Tuning the minimum direct gap of C (diamond) by shear strain between [001] and [110]

The aim is the shear strain between [001] and [110] that brings the minimum direct gap of C (diamond) to 5.39 eV within 0.03 eV. The calculations use N12 in VASP 6.6.1. Calculations are available only at 0, +1.12, +2.25 and +3.38 %.

A first run at 0 % returns 5.73 eV.

Because the first run, at the end of the range, produced a value above the target, the search continued on the only side left. The run at +1.12 % gave 5.56 eV.

From the last two runs, a linear estimate puts the target at about +2.2 %. The closest available setting is +2.25 %, which gives 5.38 eV.

With this, the search for 5.39 eV is complete after three runs.